## Searching crystals of three elements for a given maximum zone-centre phonon frequency without LO shift

One of 8 crystals of three elements is to be found whose maximum zone-centre phonon frequency without LO shift is 572 cm⁻¹, to within 10 cm⁻¹. PET-OMAD-S calculations in UPET treat one candidate at a time. Already known for every candidate is its mean atomic mass:

```
candidate  structure  mean atomic mass (u)
GaInN2          R-3m                    53
Ti3Mo3Ge5         Cm                    72
MgGeN2         I-42d                    31
In5P3N2         Imm2                    70
Cs5Br4Cl        I4/m                   102
BaPd2P2       I4/mmm                    82
Sc3In2N5        Immm                    43
GeSn4C3         Amm2                    73
```

Earlier results for crystals of three elements show that those with a higher mean atomic mass mostly have a lower maximum zone-centre phonon frequency without LO shift. This guides the choice.

Starting with MgGeN2, the calculation gives 726 cm⁻¹.

The result is above the target. A higher mean atomic mass is needed, so GaInN2 (53 u) comes next and gives 532 cm⁻¹.

By a straight line through the last two points, the target lies near a mean atomic mass of 48 u. Sc3In2N5, with 43 u, comes closest and gives 601 cm⁻¹.

After three runs, the search ends without a match. The results so far and the rule that guided the search put the wanted mean atomic mass between 43 u and 53 u, but no untried candidate falls in that range. The closest result was that of Sc3In2N5, at 601 cm⁻¹.